At which strain along [0001] under uniaxial stress does AlGaIn2O6 (R3) have an effective hole mass of 1.676 mₑ? A deviation of up to 0.007 mₑ is accepted. The search uses optB88-vdW calculations run in SIESTA. The crystal structures had been relaxed with PBEsol before these calculations. The set of accessible settings is limited to -1, 0, +1 and +2 %.

The first setting is 0 %. It yields 1.721 mₑ. The result lies above the target. The direction of change is not yet known. A second run follows at −1 %. It gives 1.742 mₑ.

The last two results define a straight line. It meets the target near +2.1 %. The next run is at +2 %, the nearest available setting, and gives 1.608 mₑ. The target is enclosed by the runs at 0 % and +2 %. The next run is placed at +1 %. The result is 1.681 mₑ. The condition is fulfilled. No further runs are needed.

All runs from this protocol are collected in the following table. They appear in the order of execution.

```
strain (%)	hole mass (mₑ)
0	1.721
-1	1.742
2	1.608
1	1.681
```